The biaxial strain in the (11-20) plane at which Al5GaN6 (P31m) reaches a target electronic permittivity

At which biaxial strain in the (11-20) plane does the electronic permittivity of Al5GaN6 (P31m) come to 4.682? We accept results within 0.007. The calculations use PBE in VASP 6.6.1. The runs are limited to -2, -1, 0, +1 and +2 %.

At 0 %, the first run gives 4.739. This is above the target. We cannot yet tell which way to move. A second run at +2 % gives 4.827. We draw a straight line through the last two results. It meets the target at about −1.3 %. So we run at −1 %, the closest available setting, and get 4.706. Fitting a straight line to the last two runs, we expect the target at about −1.6 %. We run at −2 %, as close as we can get. The result is 4.679. This is within the tolerance, and the search is finished.